The question is at which biaxial strain in the (11-20) plane the in-plane stress of SiC (wurtzite) equals 3.9 GPa, to within 0.9 GPa. It is answered by MACE-MPA-0 calculations carried out in MACE. Runs are available only at the following settings: -1.6, -0.8, +0.8 and +1.6 %.

Starting at −0.8 %, the result is −4.3 GPa. The current result is too low. It is known that more stretching needs more tensile stress. Accordingly, +1.6 % is chosen next. Result: 8.1 GPa. From a linear estimate the target lies at about +0.79 %. At +0.8 %, the nearest available setting, the value is 4.1 GPa. The tolerance is met. No further runs are made.